Of 8 films that contain silver, I want the one whose maximum atomic spin moment is 1.929 μB, within 0.040 μB. Calculations with PBEsol in Quantum ESPRESSO 7.5 are done for one candidate at a time. Earlier calculations already give the density of states near the Fermi level for every candidate. These values are collected in the following table.

\begin{tabular}{lrrr}
\hline
candidate & crystal structure & film & DOS within 0.2 eV of the Fermi level (states/eV per atom) \\
\hline
CoCuAg2(110) & P4mm & 3.8 Å & 0.631 \\
AlCo3Ag2(11-20) & – & 8 Å, Al at the surface & 0.786 \\
Co3Ag(100) & Pmmn & 8.2 Å & 1.061 \\
LaCoAgGe2(100) & I-4m2 & 8.4 Å & 0.767 \\
CoAg(11-20) & R-3m & 5.3 Å & 1.183 \\
Co3AgPd(001) & – & 8 Å, Ag at the surface & 1.075 \\
CoAg2Sn(110) & F-43m & 6.7 Å & 1.026 \\
Al2CoAg(110) & – & 8 Å, Al at the surface & 0.493 \\
\hline
\end{tabular}

Among films that contain silver, the density of states near the Fermi level and the maximum atomic spin moment have mostly risen together in earlier results: where the density of states near the Fermi level is higher, the maximum atomic spin moment is usually larger. The search uses this as a guide.

First candidate: AlCo3Ag2(11-20), with a maximum atomic spin moment of 1.846 μB. That is too low, so the next candidate should have a higher density of states near the Fermi level: CoAg2Sn(110), with 1.026 states/eV per atom. It gives 1.244 μB. CoAg2Sn(110) does not follow the rule of thumb: its result moved away from the target. So density of states near the Fermi level is not the whole story. The search goes on. Since the value is too low, a higher density of states near the Fermi level is needed. CoAg(11-20) has 1.183 states/eV per atom and gives 1.923 μB. So this is the crystal that fits the target of 1.929 μB. The search ends after three runs.